### Search for a target density among crystals of space group R-3m that contain nitrogen

Using PET-MAD-S 1.6 in UPET 0.3.1, the density is calculated for candidates from a set of 8 crystals of space group R-3m that contain nitrogen, one after another, until one reaches 5.588 g/cm³ within 0.100 g/cm³.

Each candidate's mean atomic mass is known beforehand and appears in the following table.

| candidate | mean atomic mass (u) |
|---|---|
| YScAl2N4 | 30 |
| MgTiN2 | 25 |
| ZrCdN2 | 58 |
| B13N2 | 11 |
| Nb2CN | 53 |
| CdHgC2N4 | 49 |
| MgHfN2 | 58 |
| MgZrN2 | 36 |

Earlier results for crystals of space group R-3m that contain nitrogen show that those with a higher mean atomic mass mostly have a higher density. This guides the choice of candidates.

The first calculation is made for Nb2CN and yields 7.858 g/cm³.

The value exceeds the target. The next choice is MgZrN2, which has a lower mean atomic mass of 36 u, and the calculation gives 5.197 g/cm³.

Because the last result is too low, the search moves to a crystal with a higher mean atomic mass, namely CdHgC2N4 (49 u). The result is 5.995 g/cm³.

The interval from 36 u to 49 u is where, according to the results and the guiding rule, the mean atomic mass of the wanted crystal should lie. None of the candidates not yet computed falls inside it, and the search therefore ended without a result. Its closest approach was MgZrN2, at 5.197 g/cm³.